**Matching a set effective hole mass: survey of crystals that contain calcium**

We require a crystal, from 9 crystals that contain calcium, whose effective hole mass is 0.48 mₑ (tolerance 0.08 mₑ). Each candidate is calculated in turn with VASP 6.6.1 at the r2SCAN+rVV10 level.

The table below lists the minimum direct gap of every candidate, as obtained in earlier calculations.

```
candidate,minimum direct gap (eV)
CaS (rock salt),3.6
CaCO3 (R-3c),5.8
CaH2O2 (P-3m1),4.9
CaAg2S2 (P-3m1),1.2
Ca2SO (P4/mmm),2.7
CaLi2GeO4 (I-42m),5.0
Ca3BiN (Pm-3m),0.7
Na2CaH2Cl2 (P4/mmm),3.1
Ca3SbN (Pm-3m),0.7
```

Past results for crystals that contain calcium suggest that a larger minimum direct gap mostly means a larger effective hole mass, and this is used to guide the search. Ca2SO was calculated first and gives 0.77 mₑ. The value exceeds the target. We therefore moved to CaAg2S2, whose minimum direct gap is smaller at 1.2 eV, and obtained 0.48 mₑ. This crystal meets the requirement, and no further candidates need checking.